A search was made for the pressure that brought the c-axis lattice thermal conductivity at 300 K of B2SbAs (R3m) to 184.19 W/(m K), within 2.00 W/(m K), using calculations with PET-OMat-S in UPET 0.3.1. Only the settings 0, 2, 4 and 8 GPa were accessible to the calculations.

At 0 GPa, the initial calculation yielded 173.41 W/(m K).

Since the first run already lay at an end of the range and fell below the target, the remaining choices lay on a single side. The search moved to 4 GPa, where the result was 195.66 W/(m K).

A straight line through the last two results reached the target at about 1.9 GPa. The nearest available setting was 2 GPa, which gave 185.01 W/(m K).

This met the target of 184.19 W/(m K) within the tolerance, and no further runs were made.